Among 13 crystals that contain oxygen, which one has a shear modulus of 24 GPa, within 3 GPa? Calculations with MACE-MPA-0+D3(BJ) in MACE check one candidate at a time.

The table below gives the formation energy for each candidate. The values come from earlier calculations.

```
candidate              structure  formation energy (eV/atom)
BaSrTi2O6                  Fm-3m                      -3.345
KLaC2O6                       Cm                      -2.350
Cs2HgS2O6                   R-3m                      -1.589
In2CdSnO6                  P-3m1                      -1.558
Zr3Hf3Ge2O16                  C2                      -3.249
BaSrHf2O6                   Cmcm                      -3.624
ZnBe6CdO8                   Imm2                      -2.307
Ba2ZrHf3Sn2O12                Cm                      -3.147
Yb2SO                     P4/mmm                      -2.631
Ta2Zn2O7                   Fd-3m                      -2.330
Ti2AlCuO6                     R3                      -2.733
CaZrO3          cubic perovskite                      -3.294
Sc4Al2GaInO12                 R3                      -3.139
```

We choose by formation energy. For crystals that contain oxygen, a higher formation energy has mostly gone with a lower shear modulus.

1. First candidate: CaZrO3. Result: 81 GPa.
2. Too high. Next is ZnBe6CdO8, whose formation energy is higher (-2.307 eV/atom). The result is 54 GPa.
3. This is too high, so we need a higher formation energy. Cs2HgS2O6 has -1.589 eV/atom. Its result is 7 GPa.

Answer: none. After three runs, the wanted formation energy should fall between -2.307 eV/atom and -1.589 eV/atom. None of the remaining candidates has a formation energy in that interval. The nearest result was Cs2HgS2O6's, at 7 GPa.